Aim of this experiment: find the strain along [001] under uniaxial stress that brings the uniaxial stress of SrTaNb2O6 (Amm2) to -3.77 GPa (tolerance 0.50 GPa). Method: LDA, as implemented in VASP. For this question, only the settings -1.6, -0.8, +0.8 and +1.6 % are open to us in the runs.

At +0.8 %, the first calculation gives 2.29 GPa. Known from physics: more stretching needs more tensile stress. With the current value too high, the search moves to -0.8 % and obtains -2.30 GPa. From a linear estimate through the two most recent runs, the target should lie at about -1.31 %. The next run is at -1.6 %, the nearest available setting, and gives -4.61 GPa. Since -1.6 % and -0.8 % are adjacent settings and their results lie on opposite sides of the target of -3.77 GPa, the search cannot go further. Neither is close enough. Of the two, -1.6 % comes nearer, giving -4.61 GPa. Drawing a straight line between the two results, the target would lie at about -1.31 %.

The following table summarises the runs in the sequence in which they were performed.

\begin{tabular}{lr}
\hline
strain (\%) & uniaxial stress (GPa) \\
\hline
0.8 & 2.29 \\
-0.8 & -2.30 \\
-1.6 & -4.61 \\
\hline
\end{tabular}